Selecting crystals that contain aluminium by formation energy

For 13 crystals that contain aluminium, the question is which one has a formation energy of -2.9857 eV/atom within 0.0700 eV/atom. Runs use r2SCAN with the unnamed plane-wave code, one crystal at a time. The mean atomic mass is already known for each candidate:

| candidate | structure | mean atomic mass (u) |
|---|---|---|
| AlIn2BP4 | Cm | 48.92 |
| AlGa2In3Sb6 | Cm | 103.45 |
| InAlN2 | P-3m1 | 42.45 |
| Al10Cu3PtRh | Pm | 50.56 |
| ZnAlCuAs2 | Pmmm | 61.15 |
| AlGaIn2S6 | Cm | 51.87 |
| Y3Sc2AlN6 | C2/m | 38.97 |
| MgAlPO5 | P2_1/c | 20.28 |
| Ti2AlCu | I4/mmm | 46.57 |
| AlIn2BSb4 | Cm | 94.31 |
| Y2Al2InN5 | R3m | 41.66 |
| AlCu2Mo | P4/mmm | 62.51 |
| Al2GaAg3Se6 | C2 | 76.76 |

In earlier results for crystals that contain aluminium, those whose mean atomic mass is higher mostly have a higher formation energy. The selection follows this rule, restricted to crystals that contain aluminium. The search begins with Y2Al2InN5, whose formation energy comes out at -1.1041 eV/atom. Too high: the search moves to a lower mean atomic mass, choosing MgAlPO5 (20.28 u). The result is -2.9523 eV/atom. This crystal is the one sought, and the search ends after two runs.